For Si2N2O (Cmc2_1), I look for the strain along [001] under uniaxial stress at which the minimum direct gap comes to 5.45 eV, within 0.01 eV, using MS2 in GPAW. These values use structures that I first relax with PBEsol. The available runs cover -1, 0, +1 and +2 %, with nothing in between.

Starting at 0 %, I get a value of 5.43 eV. Too low so far, and one point does not show which way to move. A second run at −1 % gives 5.49 eV. Although 5.45 eV falls between the results for the neighbouring settings −1 % and 0 %, neither of them comes within the tolerance, so the search ends without a match. Of the two, 0 % comes closest with 5.43 eV, and interpolating linearly between them puts the target near −0.3 %.